## A target ionisation energy among films with (11-20) faces that contain tin

We want to find, among 14 films with (11-20) faces that contain tin, a crystal whose ionisation energy is 5.14 eV, allowing 0.03 eV. The ionisation energy is calculated for one candidate after another with r2SCAN in the unnamed code. The structures used here were not relaxed with the same method. They had been relaxed earlier with PBE.

Before choosing, we list the band gap of each candidate, which earlier calculations have already provided.

```
candidate           crystal structure             film  band gap (eV)
Ge2Sn(11-20)                    P-3m1  8.6 Å, H-capped            0.8
Si4Ge2SnC3(11-20)                 R3m            3.5 Å            0.7
Si3GeSnC3(11-20)                 P3m1            6.8 Å            0.5
Si2GeSn(11-20)                   P3m1  8.2 Å, H-capped            1.5
SiSnC2(11-20)                  P6_3mc            8.4 Å            0.5
CdSnTe3(11-20)                    R3m            4.4 Å            1.3
Si3GeSn2C4(11-20)                P3m1            3.4 Å            1.1
Sn4PbTe2S3(11-20)                 R3m            6.5 Å            0.6
Si3Ge2Sn2C3(11-20)                R3m            7.3 Å            0.3
GeSn2Te2Se(11-20)                P3m1            8.7 Å            0.9
GeSn(11-20)                      R-3m  6.6 Å, H-capped            1.0
Ge3Sn(11-20)                      R3m  4.2 Å, H-capped            1.8
HgSnCO(11-20)                     R3m            7.2 Å            0.8
GeSn4C3(11-20)                    R3m            7.5 Å            0.6
```

We are guided by earlier results for films with (11-20) faces that contain tin, in which those with a larger band gap mostly show a higher ionisation energy. First we calculate Si3GeSnC3(11-20) and obtain 4.79 eV. That is too low, so we turn to a crystal with a larger band gap: GeSn(11-20), whose band gap is 1.0 eV. It gives 4.85 eV. Since the value is too low, we pick a candidate with a larger band gap. That is Si2GeSn(11-20), at 1.5 eV, which yields 4.81 eV. Contrary to the rule of thumb, Si2GeSn(11-20) took us further from the target. The band gap alone does not decide the outcome, and we carry on. We are below the target, so we move to a larger band gap and take Ge3Sn(11-20) (1.8 eV). The result is 5.12 eV. This is the crystal we were looking for, and the search ends here.